Among 10 crystals that contain indium, one is sought with a minimum direct gap of 3.3 eV, within 0.1 eV. Since each minimum direct gap must be calculated with LAK in VASP, the candidates are taken one by one. The calculations use structures that had previously been relaxed with PBEsol.

The candidates and their known mean atomic mass are as follows.

```
candidate           mean atomic mass (u)
AlIn2AsP2 (P3m1)                    65.6
GaInN2 (R-3m)                       53.1
In2Te3 (P6_1)                      122.5
NaInICl (P4/mmm)                    75.0
AlIn2Sb3 (Imm2)                    103.7
AlIn4N5 (R-3m)                      55.6
Ga3In2As3P2 (Imm2)                  72.6
InAlN2 (R-3m)                       42.5
AlGaInSb3 (Imm2)                    96.1
ScIn3Cd2O8 (R-3m)                   53.0
```

Since earlier results for crystals that contain indium show that a higher mean atomic mass mostly comes with a smaller minimum direct gap, the candidates are chosen with this in mind.

Starting with Ga3In2As3P2, the minimum direct gap is found to be 1.2 eV. The value is below the target, which points to a lower mean atomic mass. Accordingly, InAlN2 (mean atomic mass 42.5 u) is calculated and gives 3.2 eV. The search ends with InAlN2: its value of 3.2 eV meets the target, after two runs in total.